# Finding the biaxial strain in the (001) plane that gives CsOs2O6 (Fd-3m) a chosen in-plane stress

For CsOs2O6 (Fd-3m), we search for the biaxial strain in the (001) plane that gives an in-plane stress of 3.51 GPa within 0.80 GPa. The calculations use PBEsol in GPAW. Calculations are possible at -3, -1.5, +1.5 and +3 % and at no intermediate or further settings.

A first calculation at +3 % gives 7.15 GPa.

So far the result is too high, and more stretching needs more tensile stress. The search therefore continues with +1.5 % and obtains 3.79 GPa.

The value falls within the tolerance, and the search concludes here.